### Selecting a crystal by maximum zone-centre phonon frequency without LO shift from crystals with the half-Heusler structure

Among 12 crystals with the half-Heusler structure, we look for one whose maximum zone-centre phonon frequency without LO shift equals 181.5 cm⁻¹, within 10.0 cm⁻¹, calculating one candidate after another with LDA in VASP. Below, each candidate appears with its known mean atomic mass.

| candidate | mean atomic mass (u) |
|---|---|
| TiPtSn | 121 |
| MgNiSb | 68 |
| LuPtBi | 193 |
| FeSiAs | 53 |
| LiZnN | 29 |
| AuSiAs | 100 |
| BaClF | 64 |
| LiZnAs | 49 |
| LiAlGe | 36 |
| LiMgN | 15 |
| PtMoSi | 106 |
| MgInGe | 71 |

Among crystals with the half-Heusler structure, a higher mean atomic mass mostly goes with a lower maximum zone-centre phonon frequency without LO shift, according to earlier results. The search uses this to choose among the candidates.

1. A calculation on BaClF opens the search and returns 219.3 cm⁻¹.
2. Too high, so we turn to MgNiSb, whose mean atomic mass of 68 u is higher. It gives 263.4 cm⁻¹.
3. The result for MgNiSb increases the distance to the target, against expectation from its mean atomic mass. The search proceeds with other candidates. To bring the result down toward the target, we choose a higher mean atomic mass: AuSiAs with 100 u, giving 181.7 cm⁻¹.

With this result, the crystal matches the target, and the search finishes.